Objective: find the share of Pd replaced by Cu at which the maximum zone-centre vibration frequency of Pd (fcc) reaches 242 cm⁻¹ within 1 cm⁻¹. Each run is a PET-OMAD-S calculation in UPET. Runs are available only at the following settings: 0, 25, 50, 75 and 100 %.

Starting at 25 %, the result is 238 cm⁻¹. Since the value falls short of the target and a single point gives no slope, a run at 75 % follows. Result: 244 cm⁻¹. Assuming a linear dependence between the last two runs gives 58 %. The closest setting available, 50 %, yields 239 cm⁻¹. Between 50 % and 75 %, two neighbouring settings, the computed value passes through the target of 242 cm⁻¹. Neither run lies within the tolerance, however. The nearest value, 244 cm⁻¹, belongs to 75 %. A linear fit through both results reaches the target at about 65 %.